Target: a band gap of 3.82 eV, within 0.07 eV, among 9 crystals that contain tin. Candidates are computed in turn with MS2 in VASP 6.6.1. All crystal structures had been relaxed with another method, r2SCAN+rVV10, before these runs. Below, the mean atomic mass of each candidate, known in advance.

```
candidate,structure,mean atomic mass (u)
Ge2SnSb2Se6,R3m,89
SnSe,Pnma,99
SiSnPbC,R3m,92
NbSn2BiO6,R3,64
GeSnSeS,P2_1/m,76
TaSnPbC,R3m,130
SnSeS,Pm,77
Ca2GeSnF8,P4mm,35
Sn4TeSe2S,Pm,99
```

Among crystals that contain tin, those whose mean atomic mass is higher have mostly shown a smaller band gap in earlier results. The search uses this as a guide.

The first candidate, SnSe, gives 0.70 eV.

The result is too low. Next comes Ca2GeSnF8, whose mean atomic mass is lower (35 u). It gives 3.84 eV.

This crystal fits the target, so the search stops here.